Search among crystals of space group P3m1 that contain iridium for a target formation energy

Among 11 crystals of space group P3m1 that contain iridium, a crystal with a formation energy of -0.56 eV/atom, to within 0.03 eV/atom, was sought. Candidates were calculated one after another with PBE, using GPAW.

The table below gives the mean nearest-neighbour distance of every candidate, as known from previous calculations.

```
candidate	mean nearest-neighbour distance (Å)
Al3CuIr	2.50
NiIrRu	2.61
CoCuAgIr	2.59
Ni2Pt2IrSi4	2.37
AlPtIr	2.55
Al2CuIr	2.54
CuAgIrRu	2.66
CuAgPtIr	2.72
Co2NiIr	2.50
Cu3Pt2Ir	2.64
Ni2Cu3Ir	2.55
```

Earlier results for crystals of space group P3m1 that contain iridium showed that those with a larger mean nearest-neighbour distance mostly had a higher formation energy, and this guided the choice of candidates.

CuAgPtIr was calculated first, and its formation energy was found to be 0.15 eV/atom. Being too high, the result led to the choice of Al3CuIr, a crystal with a smaller mean nearest-neighbour distance of 2.50 Å, which yielded -0.58 eV/atom. With this result the search was complete, as the crystal met the target.